## On the pressure required for a given lattice parameter c of TiTa2Nb2Ru5 (P4/mmm)

The aim was a lattice parameter c of 16.55 Å for TiTa2Nb2Ru5 (P4/mmm), to within 0.01 Å, by adjusting the pressure. The calculations used PBE in VASP. Calculations can only be run at the following settings: 0, 2.5, 5 and 7.5 GPa.

At 0 GPa, the calculation gives 16.67 Å. Because pressure usually shortens the lattice parameters, and the current value is too high, the appropriate next step is 2.5 GPa. The run there gives 16.61 Å. Drawing a straight line through the two most recent points puts the target near 5.0 GPa, so the next run is at 5 GPa, the closest setting available, and it yields 16.55 Å. The result is within the tolerance, which ends the search after three runs.